A target maximum zone-centre phonon frequency without LO shift among crystals that contain tin

The task is to find which of 10 crystals that contain tin has a maximum zone-centre phonon frequency without LO shift of 288 cm⁻¹, give or take 10 cm⁻¹. Each candidate is calculated in turn with rVV10, using VASP.

We already know the mean atomic mass of all candidates. The table lists it.

| candidate | mean atomic mass (u) |
|---|---|
| GeSnO2 (P4/nmm) | 55.8 |
| SnPBr (P3m1) | 76.5 |
| CdSnSe2 (P4/mmm) | 97.3 |
| Ca2TiSnO6 (P4mm) | 34.3 |
| ZnSnO2 (P4mm) | 54.0 |
| TiSn (NiAs type) | 83.3 |
| PtSnSe4 (P-3m1) | 104.9 |
| BaSnO3 (cubic perovskite) | 60.8 |
| SnS2 (CdI2 type) | 60.9 |
| SnPbO2 (P4mm) | 89.5 |

The choice of candidates is guided by what earlier results show for crystals that contain tin: a higher mean atomic mass usually comes with a lower maximum zone-centre phonon frequency without LO shift. First in line is TiSn, with a result of 247 cm⁻¹. The result is below the target. Turning to a crystal with a lower mean atomic mass, we pick SnPBr (76.5 u) and get 289 cm⁻¹. With this, the target of 288 cm⁻¹ is met within the tolerance, and the search among the crystals is over.